Using r2SCAN in the unnamed code, we calculate the volume per atom of 12 crystals of four elements one by one until one reaches 15.8 Å³, within 0.4 Å³. The mean atomic mass of each candidate is already known and is listed in the table below.

| candidate | structure | mean atomic mass (u) |
|---|---|---|
| MgZr2N3Cl | P4/mmm | 40.60 |
| Y2TaNbO8 | C2 | 48.30 |
| ZrTiTa2Si4 | Pmm2 | 76.67 |
| LaScAl2O6 | R32 | 33.38 |
| Mg2HfGeO6 | R3 | 39.57 |
| Zr2SiGeO8 | Cmmm | 34.26 |
| PtGeTeSe | P4/mmm | 118.57 |
| InAg4Sn2Sb | I4/mmm | 113.19 |
| ScAlB2N4 | P3m1 | 18.70 |
| ZnCdSn2O4 | P4/mmm | 59.90 |
| ScAlAg2O4 | P-3m1 | 43.96 |
| TiZnCO | R3m | 35.31 |

Within crystals of four elements, the volume per atom has mostly been larger where the mean atomic mass is higher, according to earlier results. This rule, limited to crystals of four elements, steers the choice of candidates. The first calculation, for ZnCdSn2O4, gives a volume per atom of 14.0 Å³. Because this is too low, we try ZrTiTa2Si4, which has a higher mean atomic mass (76.67 u), and obtain 16.0 Å³. With this result the search is complete, and this is the crystal that was looked for.